We look for the biaxial strain in the (001) plane that brings the mean nearest-neighbour distance of Ge2PNO (Cc) to 1.912 Å (tolerance 0.001 Å), calculating with PBEsol in VASP. Runs are only possible at the settings 0, +1.2, +2.4 and +3.6 %.

The search begins at 0 %, with a result of 1.901 Å. The value so far is too low. Since stretching a crystal usually moves its atoms apart, the next setting is +2.4 %, which gives 1.908 Å. A straight line through the last two runs reaches the target at about +3.8 %. The nearest available setting is +3.6 %, which gives 1.912 Å. This meets the target of 1.912 Å within tolerance, and the search ends after three runs in total.